Among 10 films that contain silicon, one with an ionisation energy of 4.829 eV, within 0.200 eV, is sought. Calculations use HSE06@PBE in GPAW, one candidate per run. The geometries used here come from an earlier relaxation with PBEsol.

Known band gaps of the candidates, from earlier calculations, are as follows.

| candidate | crystal structure | film | band gap (eV) |
|---|---|---|---|
| GeSiC2(11-20) | R3m | 6.3 Å, H-capped | 3.498 |
| MgSiP2(010) | Pna2_1 | 8.1 Å | 2.318 |
| Li2CdSiO4(100) | C2/m | 14.4 Å | 3.167 |
| SiGeO4(010) | P2_1/c | 6.5 Å | 4.884 |
| Si5Sn(100) | I-4m2 | 7.9 Å, H-capped | 1.500 |
| SnSiO4(100) | Pmn2_1 | 7.4 Å | 2.239 |
| SiCO4(110) | C222_1 | 13.3 Å | 5.160 |
| SiGe4(100) | C2/m | 11.5 Å, H-capped | 1.586 |
| Si5Se2O8(001) | – | 9 Å, Se at the surface | 3.532 |
| Zr3Si3S4O8(001) | – | 8 Å, S at the surface | 2.419 |

Guide for films that contain silicon: a larger band gap mostly means a higher ionisation energy, according to earlier results.

GeSiC2(11-20) is calculated first. Its ionisation energy is 5.468 eV. Since the value exceeds the target, Zr3Si3S4O8(001) is chosen next for its smaller band gap of 2.419 eV. Result: 6.477 eV. The result for Zr3Si3S4O8(001) moved away from the target, contrary to the rule of thumb. The band gap is therefore not the only factor. The search continues. To bring the value down, a crystal with a smaller band gap is taken: Si5Sn(100), at 1.500 eV. Its result is 4.827 eV. This crystal is the one sought. The search is complete.